The biaxial strain in the (001) plane at which the minimum direct gap of Ta3NbO10 (Cm) equals 2.945 eV within 0.040 eV is sought. Calculations are carried out with r2SCAN+rVV10 in VASP. Prior to these calculations, all structures were relaxed with HSE06. Calculations can be performed only at -1.6, -0.8, 0, +0.8 and +1.6 %.

A first calculation at 0 % yields 2.393 eV. The value obtained so far lies below the target. To determine the direction in which to proceed, a run at -0.8 % is added, and 2.574 eV is obtained. A straight line through the last two runs reaches the target at about -2.44 %. The nearest available setting, -1.6 %, is used next and gives 2.962 eV. The target is thereby met within the tolerance, so no further runs are made.